We want the band gap of CaAg2S2 (P-3m1) at 2.205 eV, within 0.020 eV, and need the pressure that gets us there. Method: HSE06, program: VASP. The available settings are limited to 0, 5, 10 and 20 GPa, and the answer must be sought among these.

Starting point 0 GPa, result 1.868 eV. Since the first run already used an extreme setting and its value was too low, the search can only move one way. 10 GPa is next and gives 2.083 eV. The linear estimate says about 15.7 GPa. We ran the nearest available setting, 20 GPa, and got 2.217 eV. That matches 2.205 eV within the tolerance. Search finished.